Finding the biaxial strain in the plane normal to [001] that gives Li2PdO3 (C2/m) its target band gap

We look for the biaxial strain in the plane normal to [001] that gives Li2PdO3 (C2/m) a band gap of 1.88 eV, to within 0.02 eV, using r2SCAN in the unnamed plane-wave code. The only settings we can calculate are 0, +0.89, +1.62 and +4.75 %.

Starting point +0.89 %. Result: 1.83 eV. Below target, direction unknown. Second run at +1.62 %: 1.78 eV. From the last two runs a straight line gives roughly +0.16 %. We take 0 % as the nearest setting. Result: 1.89 eV. The result falls within the tolerance, and the search ends.